**A crystal with the wanted volume per atom among crystals that contain indium**

This search covers 12 crystals that contain indium. The aim is a volume per atom of 8.724 Å³, within 0.800 Å³, calculated with MACE-MPA-0 in MACE 0.3.16, one crystal after another.

Known beforehand for all candidates, the mean atomic mass is:

```
candidate          mean atomic mass (u)
Sc2InN3 (P-3m1)                      41
InCuSnO4 (Imma)                      52
AlInB2N4 (P-4m2)                     27
AlIn2BN4 (Pm)                        40
Al3InO6 (R-3)                        29
AlInBiP (R3m)                        95
Mg2InPO2 (I4/mmm)                    38
GaIn3As2P2 (Cm)                      78
In2SbAs (Pmn2_1)                    107
In3P2N (Pm)                          70
Al3InAs3P (Pm)                       56
Al5InAsN5 (P3m1)                     33
```

Within crystals that contain indium, earlier results show that a higher mean atomic mass mostly means a larger volume per atom. The search relies on this rule for these crystals only.

1. The calculation for Sc2InN3, our first pick, gives 12.003 Å³.
2. We need a lower value and turn to Al3InO6, with a lower mean atomic mass of 29 u. It returns 9.789 Å³.
3. The result lies above the target. Next is AlInB2N4, whose mean atomic mass is lower (27 u), and it yields 9.150 Å³.

This is the crystal we want, and the search ends.